For YSe (rock salt), the biaxial strain in the (001) plane giving a Fermi velocity of 8.35 ×10⁵ m/s within 0.03 ×10⁵ m/s is sought by calculation (PBEsol, Quantum ESPRESSO). The calculations can be done at -2, -1, 0, +1 and +2 % and at no other settings.

Run 1, at +2 %, gives 8.19 ×10⁵ m/s.

The starting setting was the end of the available range, and its value was too low. The search can move in one direction only. Next: +1 %, giving 8.35 ×10⁵ m/s. The target was 8.35 ×10⁵ m/s, and this result is within tolerance. Done.